## Locating the pressure at which SiC (P3m1) reaches a set volume per atom

For SiC (P3m1), which pressure brings the volume per atom to 10.42 Å³, within 0.01 Å³? Each trial is a PBE calculation in Quantum ESPRESSO. The available settings are 0, 1.5, 3 and 4.5 GPa. There are no runs at any other setting.

At 0 GPa, the result is 10.49 Å³. Current value: too high. The physics says that pressure lowers the volume per atom, so the next setting is 1.5 GPa, and it yields 10.41 Å³.

That meets the target of 10.42 Å³ within the tolerance, which ends the search. Between the runs, interpolation puts exactly 10.42 Å³ at roughly 1.31 GPa.